Searching films that contain phosphorus for a target ionisation energy

Task: among 8 films that contain phosphorus, find one with an ionisation energy of 5.3 eV, within 0.1 eV. I compute one candidate at a time, using revPBE+D3(BJ) in CP2K. The geometries come from an earlier PBE relaxation.

Known band gaps of the candidates, from earlier calculations:

| candidate | crystal structure | film | band gap (eV) |
|---|---|---|---|
| SrCa2BiP(110) | – | 9 Å, Bi at the surface | 0.266 |
| Sr3Ca6BiSb2P3(110) | – | 9 Å, Sb at the surface | 0.388 |
| Sr3Ca6BiAs2P3(110) | – | 9 Å, As at the surface | 0.234 |
| In5AsP4(100) | I-4m2 | 8.5 Å | 1.131 |
| Al2AsP(11-20) | R3m | 9.9 Å | 0.954 |
| AlGaInP3(010) | Cm | 6.0 Å | 0.737 |
| InBP2(11-20) | R3m | 3.7 Å | 1.204 |
| Al2GaIn2P5(11-20) | R3m | 4.0 Å | 2.162 |

Among films that contain phosphorus, a larger band gap has mostly gone with a higher ionisation energy in earlier results. This guides my choice. I start with Sr3Ca6BiSb2P3(110). Its ionisation energy comes out at 3.5 eV. That is below the target. Next is InBP2(11-20), with a larger band gap of 1.204 eV. Result: 5.3 eV. That matches 5.3 eV, so the search ends here.